Setting the biaxial strain in its plane to reach a chosen film height in Ge2AsP (single layer)

For Ge2AsP (single layer), we search for the biaxial strain in its plane that brings the film height to 4.89 Å. A result within 0.01 Å counts as a match. The method is SevenNet-0, and the program is SevenNet. Only the following settings are possible for the runs: 0, +1.5, +3 and +4.5 %.

At +4.5 %, the first run gives 4.81 Å. The search started at one end of the range, and the result was too low. That leaves only the settings on one side. I chose +3 % for the next run. The result was 4.89 Å. So the target of 4.89 Å is met within the tolerance. It took two runs.